Target: a net spin moment per atom of 0.653 μB, within 0.030 μB, among 8 crystals that contain oxygen. Each candidate is calculated separately with rVV10 in VASP.

Values of the density of states near the Fermi level from earlier calculations are given for each candidate in the table below.

| candidate | structure | DOS within 0.2 eV of the Fermi level (states/eV per atom) |
|---|---|---|
| TaFePb2O6 | Pmm2 | 0.292 |
| Cu3GeO4 | Cm | 0.716 |
| BaCaRuBO6 | F-43m | 0.349 |
| BaCaAlRuO6 | F-43m | 0.164 |
| FeClO | Pmmn | 1.010 |
| FePtH4O4 | P2/m | 0.276 |
| HfCuGe2O5 | P3m1 | 0.244 |
| ZnFeO2 | P4mm | 0.559 |

Trend for crystals that contain oxygen from earlier results: higher density of states near the Fermi level, mostly larger net spin moment per atom. The search follows this trend.

The search begins with FeClO, for which the calculated net spin moment per atom is 1.320 μB. The value is above the target. The next candidate, ZnFeO2, has a lower density of states near the Fermi level (0.559 states/eV per atom) and gives 0.780 μB. Above target, so the next choice is BaCaRuBO6, with a lower density of states near the Fermi level of 0.349 states/eV per atom. It yields 0.247 μB. Search ended without a match. From the results obtained and the search rule, the wanted crystal should have a density of states near the Fermi level between 0.349 states/eV per atom and 0.559 states/eV per atom. No untried candidate falls in this interval. Closest result: ZnFeO2, with 0.780 μB.